At which biaxial strain in the (100) plane does the density of ScTaGa2As2 (F222) reach 8.513 g/cm³, within 0.009 g/cm³? Calculations with PBEsol in GPAW answer this. The data set covers 0, +0.5, +1 and +1.5 % and no other settings.

We start at 0 %. This gives 8.574 g/cm³. Because stretching a crystal usually lowers its density, a value that is too high calls for a move to +0.5 %. The run with +0.5 % gives 8.515 g/cm³. The target is met within the tolerance. The search ends after two runs.